We ask at which pressure the density of TaNbP2 (P-6m2) reaches 9.389 g/cm³, within 0.030 g/cm³, and answer with r2SCAN calculations in GPAW. Runs are available at 0, 4, 8 and 16 GPa and at no other setting.

Our first run uses 4 GPa and returns 8.925 g/cm³. It is known that pressure raises the density. As the present result is too low, the search continues with 8 GPa and finds 9.089 g/cm³.

The linear estimate from the last two runs points to about 15.3 GPa, so we run at 16 GPa, the closest available setting. It yields 9.394 g/cm³. With this the search reaches 9.389 g/cm³ within the tolerance and stops.